Among 13 films that contain mercury, we look for one whose work function comes to 4.549 eV, allowing 0.060 eV either way. We calculate the work function with PBE in GPAW 26.7.0, one crystal at a time. Earlier calculations give us the mean nearest-neighbour distance of every candidate. These values are collected in the following table.

| candidate | crystal structure | film | mean nearest-neighbour distance (Å) |
|---|---|---|---|
| LiHg(001) | – | 8 Å, Li at the surface | 2.845 |
| Li6Ga2InHg(11-20) | – | 9 Å, Hg at the surface | 2.732 |
| Mn2GaHg(101) | – | 9 Å, Hg at the surface | 2.641 |
| Mg7Au3Hg2(0001) | – | 13 Å, Hg at the surface | 2.778 |
| SrHg(110) | – | 8 Å, Sr at the surface | 3.428 |
| ScAgHg(100) | – | 7 Å, Hg at the surface | 2.910 |
| NaHg(001) | – | 8 Å, Hg at the surface | 3.136 |
| Na3Ga2Hg(001) | – | 8 Å, Ga at the surface | 2.945 |
| Na3Au2Hg(001) | – | 8 Å, Au at the surface | 3.037 |
| HgSbTe2(11-20) | P-6m2 | 7.7 Å | 2.894 |
| In2AgHg(11-20) | – | 7 Å, Ag at the surface | 2.905 |
| Li3Hg(110) | Fm-3m | 4.6 Å | 2.847 |
| Lu3AuHg2Sn3(110) | – | 7 Å, Hg at the surface | 2.902 |

Earlier calculations on films that contain mercury show a trend that guides our choice: crystals of this kind with a larger mean nearest-neighbour distance mostly have a smaller work function.

Our first choice is Li6Ga2InHg(11-20), and the calculation gives 3.662 eV. Too low. So the next pick has a smaller mean nearest-neighbour distance. Mn2GaHg(101), with 2.641 Å, gives 4.532 eV. That is within the tolerance, which means we have found the crystal we wanted.